Tuning the minimum direct gap of AlInAs2 (P-4m2) by pressure

For AlInAs2 (P-4m2), the pressure is sought that gives a minimum direct gap of 1.468 eV to within 0.030 eV. Each setting is evaluated with r2SCAN in VASP. Runs can be carried out at 0, 2, 4, 6 and 8 GPa, and at no other settings.

The search begins at 0 GPa, where the result is 1.196 eV. Because the opening run at the extreme end of the range already produced a value below the target, the search could move in one direction only. At 2 GPa the result was 1.386 eV.

Although the last step went the right way, it fell short, so the next run is made further on at 4 GPa. It yields 1.556 eV. The target 1.468 eV falls between the results for 2 GPa and 4 GPa, which are adjacent settings. Both miss the tolerance. Closest: 2 GPa, at 1.386 eV. A straight line between the two results crosses the target near 3.0 GPa.